At which strain along [0001] under uniaxial stress does the uniaxial stress of BaAlBO3F2 (P-62c) come to -0.635 GPa, within 0.100 GPa? We answered this with r2SCAN calculations in VASP. Only -1.5, -0.75, +0.75 and +1.5 % are available as settings for the runs.

At +1.5 %, the result is 1.239 GPa.

The current result is too high. Because more stretching needs more tensile stress, the search moved to +0.75 %, which gave 0.630 GPa.

A straight line through the last two runs reaches the target at about -0.81 %. The nearest available setting is -0.75 %, which gives -0.659 GPa.

The result is close enough to -0.635 GPa, so no further runs were needed.